Goal: the biaxial strain in the (001) plane at which the density of SiC7 (P-43m) reaches 3.294 g/cm³, within 0.006 g/cm³. Calculations use GFN1-xTB in tblite 0.8.0. The available settings are 0, +0.8, +1.6 and +2.4 %. No others can be run.

At +1.6 %, the first calculation gives 3.279 g/cm³. Current value: too low. Since stretching a crystal usually lowers its density, the search moves toward 0 %. The run at 0 % gives 3.345 g/cm³.

0 % and +1.6 % bracket the target. So +0.8 % is tried next. Result: 3.311 g/cm³. The target of 3.294 g/cm³ is not met by any setting. It lies between the results for +0.8 % and +1.6 %. Both miss the tolerance. +1.6 % gives the closest value, 3.279 g/cm³. Interpolation suggests about +1.22 %.